## Screening crystals that contain antimony by formation energy

Which of 12 crystals that contain antimony has a formation energy of −0.792 eV/atom, within 0.060 eV/atom? I calculate the formation energy with vdW-DF-C09 in SIESTA, one candidate at a time. The following table lists the volume per atom for every candidate, as known from earlier calculations.

| candidate | volume per atom (Å³) |
|---|---|
| InSb (wurtzite) | 35.323 |
| TaNb2SbO10 (Pm) | 14.062 |
| Bi2Sb2Se3 (R-3m) | 29.448 |
| Sb4Te5Se (Cm) | 31.370 |
| GaInSbAs (R3m) | 29.346 |
| Sb2Se3 (R-3m) | 26.985 |
| AlGa2SbAs2 (P3m1) | 25.515 |
| Sb10Se3 (R-3m) | 29.454 |
| ScSbS2 (C2/c) | 23.429 |
| CdSb2 (Pna2_1) | 35.058 |
| AlSbAsP (R3m) | 23.887 |
| AgSbCl4 (P-1) | 23.779 |

Earlier results for crystals that contain antimony show that those with a larger volume per atom mostly have a higher formation energy. I use this to guide my choice.

First I calculate AlSbAsP, which gives 0.117 eV/atom. That is too high, so I turn to a crystal with a smaller volume per atom: TaNb2SbO10, whose volume per atom is 14.062 Å³. It gives −2.438 eV/atom. Too low, so the next candidate should have a larger volume per atom. I pick AgSbCl4, with 23.779 Å³, which gives −0.763 eV/atom. So this is the crystal the search was after, and I stop here.